### Selection by minimum direct gap from crystals of three elements

Candidates are taken from 11 crystals of three elements and calculated one by one with VASP at the PBEsol+U level, until one has a minimum direct gap within 0.100 eV of 4.314 eV. Structure relaxation was carried out with r2SCAN prior to the calculations reported here. Known values of mean atomic mass for all candidates:

```
candidate     structure  mean atomic mass (u)
ZnGa2O4          spinel                    38
ZrTi3O8            P2/m                    30
SiPbO3             Amm2                    57
NbFeSb     half-Heusler                    90
VGa3O7              R3m                    34
CsCuO            I4/mmm                    71
SiGeO4             Imm2                    27
HfSn3O8            C222                    55
TiSiO4             Imm2                    23
HfTi3O8            Immm                    38
PbTiO3             Amm2                    61
```

Among crystals of three elements, a higher mean atomic mass has mostly gone with a smaller minimum direct gap in earlier results, and the search uses this.

ZrTi3O8 is calculated first. Result: 2.352 eV. Below target. A candidate with a lower mean atomic mass is taken: TiSiO4, mean atomic mass = 23 u, giving 4.259 eV. This crystal fits the search, which ends after two runs.